**Pressure required for a target maximum atomic spin moment of CuCrO2 (C2/m)**

At which pressure does the maximum atomic spin moment of CuCrO2 (C2/m) reach 2.30 μB, within 0.01 μB? Calculations with PBEsol in GPAW 26.7.0 answer this. Runs can be performed at 0, 5, 10 and 20 GPa and at no other setting.

Starting at 10 GPa gives 2.43 μB. The value is too high. With only one run, the direction is unknown, so 0 GPa is tried next and gives 2.55 μB. The last two runs, joined by a straight line, reach the target at about 20.8 GPa. The run at 20 GPa, the nearest setting, yields 2.30 μB. The result is within the tolerance, so the search stops here, after three runs.